Finding the share of Ge replaced by W that gives GeO2 (rutile) a target Debye temperature

Using PBEsol in VASP, I searched for the share of Ge replaced by W that gives GeO2 (rutile) a Debye temperature of 677 K, within 20 K. I can give results for 0, 25, 50 and 75 % only, since these are the settings at which runs are possible.

My first run is at 50 % and yields 504 K. The result lies below the target, but the direction is not yet clear from one run, so I try 75 %. That gives 488 K.

The last step went the wrong way, so I try 0 % on the other side. It gives 728 K. A linear estimate from the last two runs puts the target near 16 %, so I run at 25 %, the closest available setting. It gives 634 K. The closest result I obtained is 634 K, for 25 %. It is not within the tolerance of the target. The neighbouring settings 0 % and 25 % bracket 677 K, and a straight line between their results crosses it at about 14 %.